# Matching a required lattice parameter a within a set of crystals with the Heusler structure

Among 11 crystals with the Heusler structure, the search looks for one with a lattice parameter a of 6.2959 Å, within 0.0400 Å. Each candidate is calculated separately with SCAN in VASP 6.6.1. Already known for every candidate is the mean atomic mass, listed here:

```
candidate  mean atomic mass (u)
AlGaCo2                   53.64
ZrGaNi2                   69.58
CsLi2Sb                   67.14
Ni2SiGe                   54.53
Ti2MnOs                   85.23
TiRe2Mo                  129.06
Li2MgTl                   60.64
Ag2AuSn                  132.85
AlGaNi2                   53.52
ScNi2Sn                   70.26
CdCo2Ge                   75.73
```

Among crystals with the Heusler structure, a higher mean atomic mass mostly goes with a larger lattice parameter a, according to earlier results. This guides the choice of candidates.

The first candidate is Ni2SiGe, with a lattice parameter a of 5.7040 Å.

Since the value is below the target, a crystal with a higher mean atomic mass is chosen next. This is Ti2MnOs, at 85.23 u, and it gives 6.0391 Å.

The result is too low, so the next candidate has a higher mean atomic mass: TiRe2Mo, with 129.06 u. It gives 6.1928 Å.

With the value too low, Ag2AuSn follows, with a higher mean atomic mass of 132.85 u. It yields 6.6987 Å.

Result of the search: no match. Over four runs, the computed values together with the search rule have placed the expected mean atomic mass between 129.06 u and 132.85 u, and no untried candidate is in that range. The closest value obtained is 6.1928 Å for TiRe2Mo.